**Selecting from crystals of space group Cmmm by Fermi velocity**

The aim is to find, among 10 crystals of space group Cmmm, one with a Fermi velocity of 4.521 ×10⁵ m/s, within 0.080 ×10⁵ m/s. Candidates are calculated one after another with PBE in Quantum ESPRESSO. The volume per atom of each candidate is known from earlier calculations:

```
candidate,volume per atom (Å³)
CoCu2Ag,13.21
CoNi2Cu,11.13
VSi,13.00
TiAl3,16.27
CoCu,11.50
CoNiCu2,11.39
CuIr,13.69
FeCoPd2,13.64
TiW,16.15
AlIn,22.23
```

Earlier results for crystals of space group Cmmm show that those with a larger volume per atom mostly have a higher Fermi velocity. This guides the choice of the next candidate.

The first calculation, for AlIn, gives 14.548 ×10⁵ m/s. That is too high, so the next candidate has a smaller volume per atom: VSi, with 13.00 Å³. It gives 4.489 ×10⁵ m/s. This is the crystal the search was aiming for.